**Selecting one of the gallium-doped crystals by its change in volume per atom**

This section looks for a change in volume per atom of −0.9 % among 15 gallium-doped crystals, with a tolerance of 0.2 %. Calculations use MACE-MPA-0 in MACE and are done one by one.

Earlier calculations give the distance to the site's neighbours for each candidate. These values are listed below.

```
candidate  crystal structure                      defect  mean distance to neighbours (Å)
CaCuH3      cubic perovskite  Ga-doped, cell of 40 atoms                            1.896
Si3GeO8                 C2/m  Ga-doped, cell of 36 atoms                            1.946
WSi2                  I4/mmm  Ga-doped, cell of 27 atoms                            2.644
Si2Ge3C                 P3m1  Ga-doped, cell of 24 atoms                            2.386
BeCdHgSe3               P3m1  Ga-doped, cell of 24 atoms                            2.666
SiGe6C                  P3m1  Ga-doped, cell of 32 atoms                            2.404
Rb2PtC2                P-3m1  Ga-doped, cell of 30 atoms                            1.893
Mo3Si                  Pm-3n  Ga-doped, cell of 32 atoms                            2.780
Nb3In                  Pm-3n  Ga-doped, cell of 32 atoms                            2.872
HgPt3             Cu3Au type  Ga-doped, cell of 32 atoms                            2.799
CoIr2Si6               P-3m1  Ga-doped, cell of 36 atoms                            2.726
AlP                 wurtzite  Ga-doped, cell of 36 atoms                            2.383
V2Zn3O8                 Cmce  Ga-doped, cell of 26 atoms                            2.039
AlCo                    R-3m  Ga-doped, cell of 32 atoms                            2.638
Pb5Se4S                 R-3m  Ga-doped, cell of 30 atoms                            2.986
```

Earlier results for gallium-doped crystals show that those with a larger distance to the site's neighbours mostly have a smaller change in volume per atom. This guides the choice. First candidate: Ga-doped Si2Ge3C. Result: 0.1 %. The result exceeds the target. We move to Ga-doped AlCo, with a larger distance to the site's neighbours of 2.638 Å, and get 1.4 %. Contrary to the rule of thumb, the result for Ga-doped AlCo moved away from the target. The distance to the site's neighbours is not the only factor here. We go on. To bring the value down, a crystal with a larger distance to the site's neighbours is chosen. This is Ga-doped Pb5Se4S (2.986 Å), which gives −1.7 %. Drawing a straight line through the last two results gives a distance to the site's neighbours near 2.896 Å. Next is Ga-doped Nb3In, with 2.872 Å. It gives −1.1 %. This crystal matches the target. No further candidates are needed.